Target Fermi velocity in crystals that contain silicon

The target is a Fermi velocity of 6.8 ×10⁵ m/s, within 0.1 ×10⁵ m/s. The candidates are 13 crystals that contain silicon. They are calculated one after the other with vdW-DF-cx in SIESTA. Before these calculations, the structures had been relaxed with r2SCAN.

The following table gives the mean atomic mass, known in advance, for all candidates:

| candidate | mean atomic mass (u) |
|---|---|
| NbAlSiC (R3m) | 40 |
| TiNbSiC (R3m) | 45 |
| TiSiN2 (R-3m) | 26 |
| HfNbSiC (R3m) | 78 |
| Ti2SiGe (Immm) | 49 |
| Nb2SiC (R-3m) | 56 |
| V2SiC (R-3m) | 35 |
| PdPtSi (I-4m2) | 110 |
| Ta2SiGe (Immm) | 116 |
| Ta2SiC (R-3m) | 100 |
| ZrNbSiC (R3m) | 56 |
| Zr2SiGe (Immm) | 71 |
| Mo2SiC (R-3m) | 58 |

The choice is guided by earlier results. For crystals that contain silicon, a higher mean atomic mass mostly means a higher Fermi velocity.

TiSiN2 is calculated first and gives 3.9 ×10⁵ m/s.

Since the result is too low, the next choice is Ta2SiC, with a higher mean atomic mass of 100 u. The calculation gives 5.2 ×10⁵ m/s.

The value falls short. A higher mean atomic mass should help, so Ta2SiGe (116 u) is next. It gives 6.8 ×10⁵ m/s.

This crystal meets the target. No further candidates are needed.